Calculations with PBEsol in the unnamed code determine the thickness of a film with (100) faces that brings the surface energy of Al2Ru (Fddd) to 2.375 J/m² within 0.010 J/m². Only the settings 3.5, 5.9, 8.2 and 10.6 Å are available for runs.

At 8.2 Å the value is 2.598 J/m². Too high. One run does not show which way to go, so a second run at 5.9 Å: 2.568 J/m². Right direction, not far enough. Next 3.5 Å: 2.376 J/m². The search is complete after three runs, as this result lies within tolerance.